The target is a lattice parameter a of 5.80 Å for In2CdSe4 (I-42m), within 0.01 Å. We calculate with PBE in GPAW to locate the pressure that gives it. Runs are available at 0, 1.5, 3 and 4.5 GPa and at no other setting.

The first run, at 0 GPa, gives 5.88 Å.

It is known that pressure usually shortens the lattice parameters. As the present result is too high, the search continues with 1.5 GPa and finds 5.80 Å. With this the search reaches 5.80 Å within the tolerance and stops.